Using PET-OMat-S in UPET 0.3.1, we looked for the strain along [111] under uniaxial stress at which the mean nearest-neighbour distance of AlCo4SiO8 (F-43m) comes to 1.8177 Å, allowing a deviation of 0.0006 Å. The available runs are restricted to -2.4, -1.2, 0, +1.2 and +2.4 %, and intermediate settings were not computed.

At 0 %, the starting point, the result is 1.8211 Å. So far the result is too high. Because stretching a crystal usually moves its atoms apart, the search continued with -2.4 % and obtained 1.8143 Å.

By a linear estimate from the last two results the target lies near -1.2 %, so the next run was at -1.2 %, the closest available, giving 1.8177 Å. This lies within the tolerance around the target of 1.8177 Å, so the search ends after three runs.